The target is a density of 7.108 g/cm³ for W3MoS8 (P-6m2), with a tolerance of 0.010 g/cm³. The setting to be varied is the strain along [0001] under uniaxial stress. All runs use PBE+D3(BJ) in the unnamed code. Runs are possible at -1.2, 0, +1.2 and +2.4 %, and at no other setting.

The first setting is 0 %. It gives 7.188 g/cm³.

The current value is too high. We recall that stretching a crystal usually lowers its density. This points to +1.2 % as the next setting, and the calculation gives 7.115 g/cm³.

This is within the tolerance. No further run is needed.